This search goes through 10 crystals of four elements to find one with an effective electron mass of 0.38 mₑ, within 0.01 mₑ. The effective electron mass is calculated with PBE in ABINIT 10.8.3, one candidate at a time. As a preparation step, all crystal structures were relaxed with PBEsol.

Earlier calculations give the band gap of each candidate, listed in the table below.

```
candidate,band gap (eV)
Na6BrClO2 (Fm-3m),2.07
LuCuBrN (P3m1),1.69
BaHf2PbO6 (Pmm2),3.59
Sr2ZrPbO6 (Fm-3m),2.65
AlAgAs2P2 (C2),0.95
CsKPb2Cl6 (P4/mmm),1.97
AlGaInP3 (P3m1),1.14
ZnCd5Se4S2 (P3m1),0.69
Cd5SnSe4S2 (P3m1),0.68
KAg2PS4 (I-42m),1.27
```

What do earlier results for crystals of four elements tell us? Mostly, a larger band gap goes together with a larger effective electron mass, and we will let this guide the choice. First on the list is BaHf2PbO6, which gives an effective electron mass of 0.92 mₑ. The value lies above the target. A crystal with a smaller band gap is therefore next: LuCuBrN, whose band gap is 1.69 eV. It gives 0.35 mₑ. From the last two results, a linear estimate points to a band gap of roughly 1.79 eV. We try CsKPb2Cl6, whose band gap of 1.97 eV is nearest, and obtain 0.27 mₑ. Here CsKPb2Cl6 breaks the rule of thumb, since its result lies further from the target. This shows that band gap is not everything, so we keep searching. Because the result is too low, we choose Sr2ZrPbO6, whose band gap of 2.65 eV is larger. Its result is 0.38 mₑ. That value is close enough to the target of 0.38 mₑ, and this crystal is the one the search was after. It took four runs.